## Identification of a crystal with a specified band gap among crystals of space group P6_3/mmc that contain sulfur

Among 9 crystals of space group P6_3/mmc that contain sulfur, a crystal with a band gap of 0.9 eV ± 0.1 eV is sought. Candidates are calculated one after another using VASP 6.6.1 at the LDA level.

The table below lists the volume per atom of the candidates, as determined in earlier calculations.

| candidate | volume per atom (Å³) |
|---|---|
| WS2 | 17.2 |
| BaS | 37.3 |
| AlInS3 | 20.0 |
| Zr2S | 19.4 |
| MoS2 | 17.0 |
| GaS | 20.6 |
| ScInS3 | 22.1 |
| Hf2S | 18.4 |
| Zr2SN2 | 14.0 |

In earlier results for crystals of space group P6_3/mmc that contain sulfur, the volume per atom and the band gap mostly rise together: a larger volume per atom goes with a larger band gap. This trend is used in selecting the next candidate.

Starting with MoS2, a value of 0.7 eV was obtained.

As the last result is too low, Hf2S, with a larger volume per atom (18.4 Å³), was calculated next and gave 0.0 eV.

Against the expected trend, Hf2S moved the value further from the target. Factors other than the volume per atom therefore play a part, and the search goes on. Being below the target, the result points to a larger volume per atom. For ScInS3 (volume per atom 22.1 Å³), the calculation gave 0.8 eV.

The result lies within the tolerance, and the crystal is taken as the one that was looked for.